### Finding the strain along [100] under uniaxial stress that gives TiNbAl12W2 (Pmmm) its target volume per atom

This search fixes the strain along [100] under uniaxial stress for which TiNbAl12W2 (Pmmm) reaches a volume per atom of 15.248 Å³, give or take 0.005 Å³. Calculations: r2SCAN, the unnamed code. The only settings we can calculate are 0, +0.5, +1 and +1.5 %.

The run at 0 % gives 15.214 Å³. So far the value is too low, and stretching a crystal usually gives it more volume. This points to +0.5 % as the next setting. It gives 15.246 Å³. That is within the tolerance. The search takes two runs in total.